A search over pressure for a chosen density of Rb2O (antifluorite)

For Rb2O (antifluorite), the question was at which pressure its density would equal 4.11 g/cm³, to within 0.01 g/cm³. Runs with r2SCAN in the unnamed plane-wave code were made to answer it. The calculations were restricted to the settings 0, 0.5, 1, 1.5 and 2 GPa, and no other values were accessible.

At 0 GPa, the first run gave 4.04 g/cm³. The result up to this point had been too low. As pressure raises the density, 1 GPa lay on the side that should correct this, and it gave 4.18 g/cm³.

Drawing a straight line through the last two results placed the target near 0.50 GPa. The closest setting available was 0.5 GPa, and it gave 4.11 g/cm³. The search was therefore finished, having reached 4.11 g/cm³ within the tolerance.